**Selecting a candidate by volume per atom from crystals of space group P4_2/mnm**

To find which of 10 crystals of space group P4_2/mnm reaches a volume per atom of 12.734 Å³ (within 0.100 Å³), candidates were run one by one with r2SCAN in VASP 6.6.1.

Known values of mean atomic mass for all candidates are given in the following table.

```
candidate  mean atomic mass (u)
HfNi4P2                    67.9
Ta2NiO6                    57.4
WO2                        71.9
RuO2                       44.4
SiC                        20.0
MgBi2O6                    59.8
InP                        72.9
CrO2                       28.0
BeO                        12.5
MoO2                       42.6
```

Among crystals of space group P4_2/mnm, a higher mean atomic mass has mostly gone with a larger volume per atom in earlier results, and the search uses this as a guide.

Starting with SiC gives a volume per atom of 10.747 Å³.

Too low. Moving to a higher mean atomic mass, the next candidate is CrO2 (28.0 u), which gives 9.495 Å³.

CrO2 goes against the rule of thumb, showing that mean atomic mass does not fully determine the result. Further candidates follow. With the result too low, the search moves to MoO2, whose mean atomic mass is 42.6 u, a higher value. It yields 10.941 Å³.

A straight line through the last two results puts the target at a mean atomic mass of about 60.7 u. Of the remaining candidates, MgBi2O6 comes nearest (59.8 u), and it gives 12.759 Å³.

This is the crystal the search was looking for, so it ends here.